The search covers 15 films with (100) faces. The goal is an ionisation energy of 4.91 eV within 0.10 eV, calculated for each candidate in turn with r2SCAN in VASP 6.6.1. The following table shows, for each candidate, the mean nearest-neighbour distance that earlier calculations report.

```
candidate        crystal structure    film  mean nearest-neighbour distance (Å)
AlGa2P3(100)                    C2   5.8 Å                                2.333
Ga2InSbAs2(100)               Imm2   4.2 Å                                2.478
ZrO2(100)                   Pca2_1   5.3 Å                                2.012
AlGa2Sb2As(100)               Imm2   4.3 Å                                2.512
AlGa2Sb3(100)                I-4m2   6.6 Å                                2.657
Ga5P4N(100)                   Imm2   5.6 Å                                2.169
BaClF(100)                  P4/nmm   8.7 Å                                2.751
HfSnO4(100)                   C2/m  15.8 Å                                2.046
CsCSN(100)                    Pnma   7.9 Å                                1.795
ZrSeO(100)                  P4/nmm   3.6 Å                                2.327
PbO2(100)                   rutile   7.5 Å                                2.137
SnO2(100)                   rutile   4.8 Å                                2.010
In3As2P(100)                 I-4m2   8.5 Å                                2.581
AlIn2SbAs2(100)               Imm2   6.5 Å                                2.590
In5Sb2As3(100)               I-4m2   8.9 Å                                2.689
```

We pick candidates with a simple rule that holds for films with (100) faces: a larger mean nearest-neighbour distance usually comes with a lower ionisation energy.

1. HfSnO4(100) comes first, with an ionisation energy of 6.20 eV.
2. That is too high, so the next candidate has a larger mean nearest-neighbour distance: AlGa2P3(100), with 2.333 Å. It gives 5.71 eV.
3. The value is too high. Next is AlGa2Sb2As(100), whose mean nearest-neighbour distance of 2.512 Å is larger, and the result is 5.11 eV.
4. A linear estimate from the last two results points to a mean nearest-neighbour distance near 2.572 Å. The closest remaining candidate is In3As2P(100) (2.581 Å), which yields 5.22 eV.
5. The rule of thumb fails for In3As2P(100), whose result lies further from the target. Other factors besides the mean nearest-neighbour distance matter, and the search continues. Since the value exceeds the target, AlGa2Sb3(100) comes next, with a larger mean nearest-neighbour distance of 2.657 Å. It gives 4.94 eV.

The value is close enough to 4.91 eV, so this crystal is the answer.